# Protocol: setting the lattice parameter a of ScAg (CsCl type) through the share of Ag replaced by Cu

The question here is which share of Ag replaced by Cu gives ScAg (CsCl type) a lattice parameter a of 3.2628 Å, to within 0.0090 Å. Calculations with LDA, run in Quantum ESPRESSO, are used to answer it. Within this protocol, a run can be made at each of 0, 25, 50, 75 and 100 %, and at no setting outside this list.

A first calculation at 0 % returns 3.3374 Å. The value obtained at the extreme setting used first is too high. This leaves only the settings on one side to be examined, beginning with 50 %, for which the calculation gives 3.2604 Å. The result lies close enough to the target of 3.2628 Å, and the search stops after two runs.